Finding the biaxial strain in the (0001) plane that gives Ta2NbN3 (P-6) the wanted in-plane stress

Using VASP with PBEsol, I searched for the biaxial strain in the (0001) plane at which the in-plane stress of Ta2NbN3 (P-6) comes to -4.45 GPa, within 1.00 GPa. Calculations were possible at -1.5, -0.75, +0.75 and +1.5 %, and at no other settings.

Run 1 at -1.5 % comes out at -10.41 GPa.
More stretching needs more tensile stress. Given that the value is too low, +0.75 % is the sensible next setting, and it gives 4.90 GPa.
Drawing a straight line through the last two results puts the target near -0.62 %. I ran the nearest setting, -0.75 %, and got -5.06 GPa.
This one is inside the tolerance, and the search ends with three runs.

A summary of each run follows, listed in the order it was done.

```
strain (%),in-plane stress (GPa)
-1.5,-10.41
0.75,4.90
-0.75,-5.06
```